### Finding the pressure that gives YTaO4 (P-4m2) a target volume per atom

The task was to determine at which pressure YTaO4 (P-4m2) has a volume per atom of 10.9 Å³ to within 0.1 Å³. I answered it with PW91 runs in Quantum ESPRESSO 7.5. My runs are restricted to a fixed set of settings, namely 0, 3, 6 and 12 GPa.

Starting point: 0 GPa, result 11.6 Å³. At this point the result is too high. I know that pressure lowers the volume per atom, so the next setting to try is 6 GPa. It gave 11.2 Å³.

A straight line through the last two runs reaches the target at about 10.5 GPa. The nearest available setting is 12 GPa, which gave 10.9 Å³. The result lies within the tolerance of the target, so no further runs are needed.